Finding a target formation energy among crystals that contain scandium

To find a crystal with a formation energy of -3.403 eV/atom, within 0.100 eV/atom, candidates from a set of 14 crystals that contain scandium are calculated one by one. The calculations use PBEsol in GPAW. Previous calculations provide the volume per atom of each candidate. They are summarised in the table below.

```
candidate  structure  volume per atom (Å³)
ScAgS2           R3m                20.036
Sc2GeSe4       I-4m2                22.607
ScInSi2O7       C2/c                11.812
Sc5InN6       P4/mmm                11.378
MgSc2O4       spinel                11.858
Y2ScAlO6         R-3                11.254
Ca2ScNbO6     P4/mmm                12.715
Lu2Mg3Sc       P-3m1                24.055
ScPb2PSe6      Fm-3m                24.288
ScTaO4          P2/c                11.573
ScGe3H3O6        R3m                13.496
K3ScF6         Fm-3m                17.796
Sc3Si2Cl       P-3m1                19.724
MgScAg2      Heusler                18.390
```

Within crystals that contain scandium, previous results show a link between the two properties: a larger volume per atom mostly means a higher formation energy. The next candidate is chosen with this in mind. Sc2GeSe4 is calculated first, with a result of -1.228 eV/atom. To bring the result down, the search picks a crystal with a smaller volume per atom: ScGe3H3O6 (13.496 Å³). It gives -1.392 eV/atom. That is above the target. The next candidate therefore has a smaller volume per atom: Y2ScAlO6, at 11.254 Å³, which gives -3.472 eV/atom. This is the crystal that was looked for, found after three runs.